### Ru (hcp): pressure needed for a given lattice parameter c

The pressure is sought at which the lattice parameter c of Ru (hcp) comes to 4.2083 Å, to within 0.0020 Å. Runs use PBEsol with VASP. Calculations are available only at 0, 2.5, 5, 7.5 and 10 GPa.

First run: 0 GPa, giving 4.2425 Å. So far the value is too high. It is known that pressure usually shortens the lattice parameters. Accordingly 2.5 GPa is tried next and yields 4.2335 Å.

Drawing a straight line through the last two runs puts the target near 9.5 GPa. The closest available setting is 10 GPa, which gives 4.2079 Å. The result lies within the tolerance, and the search stops here.